Which of 8 films that contain silicon has a density of states near the Fermi level of 0.18 states/eV per atom, within 0.01 states/eV per atom? We calculate the density of states near the Fermi level one candidate at a time with r2SCAN in the unnamed code.

Earlier calculations give the mean nearest-neighbour distance of each candidate, as the following table lists.

| candidate | crystal structure | film | mean nearest-neighbour distance (Å) |
|---|---|---|---|
| TiSi(110) | Pnma | 6.3 Å | 2.429 |
| ThOsSi3(100) | I4mm | 6.3 Å | 2.500 |
| NiSi2(311) | fluorite | 9.8 Å | 2.286 |
| Ni9Si16Sn2(311) | – | 15 Å, Sn at the surface | 2.292 |
| BaPtSi3(100) | I4mm | 6.6 Å | 2.623 |
| ThAu2Si2(100) | I4/mmm | 6.5 Å | 2.597 |
| PtSi(110) | Pnma | 9.1 Å | 2.368 |
| Ni9Si16Ge2(311) | – | 15 Å, Ge at the surface | 2.290 |

Earlier results for films that contain silicon show that those with a larger mean nearest-neighbour distance mostly have a higher density of states near the Fermi level. We use this to guide the choice. BaPtSi3(100) comes first. Its density of states near the Fermi level is 0.49 states/eV per atom. We need a smaller mean nearest-neighbour distance and take TiSi(110), with 2.429 Å. It returns 0.70 states/eV per atom. Contrary to the rule, TiSi(110) lands further from the target, so other factors besides the mean nearest-neighbour distance matter. We continue. We need a smaller mean nearest-neighbour distance and take Ni9Si16Ge2(311), with 2.290 Å. It returns 0.18 states/eV per atom. This meets the target 0.18 states/eV per atom, so this crystal is the one we look for. The search ends after three runs.